Setting the density of CoNi2S4 (spinel) by biaxial strain in the (100) plane

The goal is the biaxial strain in the (100) plane at which CoNi2S4 (spinel) has a density of 5.05 g/cm³, to within 0.01 g/cm³. Each run uses PET-MAD-S 1.6 in UPET 0.3.1. The choice of setting is limited to -2, -1, 0, +1 and +2 %.

Start at 0 %. This gives 5.00 g/cm³. Current value: too low. Because stretching a crystal usually lowers its density, we move to -2 %. Result: 5.10 g/cm³.

By a linear estimate, the target lies at about -1.0 %. The closest available setting is -1 %, and it gives 5.05 g/cm³. This meets the target, 5.05 g/cm³, within the tolerance. The search took three runs.

The following table gathers the runs above in the order made.

| strain (%) | density (g/cm³) |
|---|---|
| 0 | 5.00 |
| -2 | 5.10 |
| -1 | 5.05 |